The question is at which thickness of a film with (10-10) faces the ionisation energy of AlAs (wurtzite) reaches 5.361 eV, within 0.008 eV. I answered it with PBEsol calculations in GPAW 26.7.0. Runs are possible only at 3.5, 6.9, 10.4 and 13.9 Å.

The first run, at 6.9 Å, gives 5.425 eV. The value lies above the target. To learn which way to go, a second run was made at 13.9 Å, giving 5.357 eV. That is within the tolerance of the target, so the search ends here.